The question is which biaxial strain in the (010) plane gives BaPb2As2O8 (P1) a minimum direct gap of 5.839 eV, with a tolerance of 0.004 eV. GLLB-SC calculations in GPAW settle it. The calculations start from structures already relaxed with PBEsol. Runs are restricted to -2, -1, 0, +1 and +2 %, and the search is confined to these settings.

First, 0 %: the run gives 5.798 eV. Since the result is too low and a single run says nothing about direction, +1 % is tried next. The result is 5.758 eV. The last two runs, joined by a straight line, point to about -1.0 %. At -1 %, the nearest available setting, the result is 5.826 eV. The last step went the right way but not far enough, so -2 % comes next. It gives 5.836 eV. That result is within the tolerance, and the search stops after four runs.